# Which of the crystals of space group P4/mmm has the wanted net spin moment per atom

Our goal is a crystal with a net spin moment per atom of 1.839 μB, allowing 0.070 μB either way. There are 9 crystals of space group P4/mmm to choose from, and each calculation, done with PBE in FLEUR, covers one of them. The structures used here were relaxed beforehand with PBEsol. Earlier calculations give the density of states near the Fermi level for each candidate, as listed here.

```
candidate  DOS within 0.2 eV of the Fermi level (states/eV per atom)
Mn3NiN                                                         0.831
TaVFe2                                                         0.977
TiAg2Au                                                        0.700
MnFe6Pt                                                        1.046
Al3CoCu2                                                       0.316
Sr2FeCoO6                                                      0.346
BaMnAu2                                                        0.652
Ga2FeCo                                                        0.726
Co3Cu                                                          1.058
```

This trend holds for crystals of space group P4/mmm in earlier results: a higher density of states near the Fermi level mostly comes with a larger net spin moment per atom. It helps us decide which candidate to try.

First up is Al3CoCu2, with a result of 0.081 μB. Since the result is too low, MnFe6Pt comes next. Its density of states near the Fermi level of 1.046 states/eV per atom is higher. The calculation gives 1.967 μB. The last two results define a straight line that meets the target at a density of states near the Fermi level of around 0.996 states/eV per atom. The nearest remaining crystal is TaVFe2 (0.977 states/eV per atom), which gives 0.081 μB. The search ends without finding a suitable crystal. By our rule and the values computed so far, the density of states near the Fermi level should lie between 0.977 states/eV per atom and 1.046 states/eV per atom, yet none of the remaining candidates falls there. The closest result was for MnFe6Pt, which gave 1.967 μB.